Objective: find the biaxial strain in the (0001) plane at which the density of Pt3Pb2TeS (R3m) reaches 11.451 g/cm³ within 0.020 g/cm³. Each run is a PET-MAD-S 1.6 calculation in UPET 0.3.1. Runs are available only at the following settings: -1.5, -0.75, 0, +0.75 and +1.5 %.

First run: setting 0 %, result 11.523 g/cm³. Because stretching a crystal usually lowers its density, and the value obtained so far is too high, the search moves to +0.75 %. This run gives 11.441 g/cm³.

This value lies within the tolerance around the target of 11.451 g/cm³, so the search stops here. Interpolating between the calculated points, 11.451 g/cm³ corresponds to a setting of about +0.659 %.